We seek the pressure at which SrTiO3 (I4/mcm) has a shortest interatomic distance of 1.935 Å, to within 0.001 Å, and determine it with PBEsol calculations in the unnamed plane-wave code. We are restricted to the settings -2, 0, 0.3 and 5 GPa, since these are the only ones for which calculations can be run.

The first run, at 0 GPa, gives 1.949 Å. The value so far is too high. Since pressure usually brings the atoms closer together, the next setting lies on the side that corrects this, and it is 5 GPa. It gives 1.934 Å.

So 5 GPa is the setting we sought: it gives 1.934 Å, close enough to 1.935 Å. For completeness, interpolation between the runs gives about 4.667 GPa for exactly 1.935 Å.